# Finding a suitable formation energy among crystals that contain boron

Which of 8 crystals that contain boron has a formation energy of 0.3076 eV/atom, within 0.0200 eV/atom? To answer this, we calculate the formation energy with rev-vdW-DF2 in Quantum ESPRESSO 7.5, one candidate at a time.

Each candidate's mean atomic mass is known in advance. The values are as follows.

```json
[
  {"candidate": "Ga2InB3Sb6", "structure": "P3m1", "mean atomic mass (u)": 85},
  {"candidate": "AlBN2", "structure": "P-6m2", "mean atomic mass (u)": 16},
  {"candidate": "GaB5PN5", "structure": "P3m1", "mean atomic mass (u)": 19},
  {"candidate": "Al3InB2N6", "structure": "Cm", "mean atomic mass (u)": 25},
  {"candidate": "B2SbN3", "structure": "C2/m", "mean atomic mass (u)": 31},
  {"candidate": "AlB3P2N2", "structure": "P-6m2", "mean atomic mass (u)": 19},
  {"candidate": "AlB3As2N2", "structure": "Pmm2", "mean atomic mass (u)": 30},
  {"candidate": "AlInB2N4", "structure": "P3m1", "mean atomic mass (u)": 27}
]
```

Earlier results for crystals that contain boron show that those with a higher mean atomic mass mostly have a higher formation energy, and this guides the choice of candidates.

Our first choice is Al3InB2N6, and its formation energy turns out to be -0.7708 eV/atom.

As the value falls short of the target, a crystal with a higher mean atomic mass is chosen next. This is Ga2InB3Sb6, at 85 u, and the result is 0.3099 eV/atom.

With this result the search ends: this crystal is the one that was looked for.